The question: which of 12 crystals that contain indium has a maximum zone-centre phonon frequency without LO shift of 307.2 cm⁻¹, within 20.0 cm⁻¹? The maximum zone-centre phonon frequency without LO shift is calculated with r2SCAN in the unnamed code, one candidate at a time. Earlier calculations give the bulk modulus of each candidate. The table lists these values.

| candidate | structure | bulk modulus (GPa) |
|---|---|---|
| ScInTe2 | R-3m | 34 |
| Ca3In2 | P4/mbm | 32 |
| InBP2 | P-4m2 | 101 |
| In5AsP4 | I-4 | 66 |
| YScInN3 | P3m1 | 186 |
| GaIn2Sb3 | Imm2 | 46 |
| ScAl2In3N6 | P31m | 162 |
| InAg3 | Cu3Au type | 91 |
| CuInS2 | I-42d | 74 |
| In2Ni | I4/mcm | 77 |
| NbInPb2O6 | Amm2 | 96 |
| Y2Sc3InN6 | C2/m | 189 |

Among crystals that contain indium, a higher bulk modulus mostly goes with a higher maximum zone-centre phonon frequency without LO shift. Earlier results show this. It guides which candidate to try next. The search begins with InBP2, which gives 644.9 cm⁻¹. The result is too high. Ca3In2 has a lower bulk modulus, namely 32 GPa. It comes out at 185.6 cm⁻¹. Drawing a straight line through the last two results gives about 50 GPa for the bulk modulus. Of those left, GaIn2Sb3 (46 GPa) is nearest: 205.4 cm⁻¹. The last result is too low. So the next candidate has a higher bulk modulus: CuInS2, at 74 GPa. It gives 319.9 cm⁻¹. This is the crystal we were looking for. Its result matches the target, 307.2 cm⁻¹.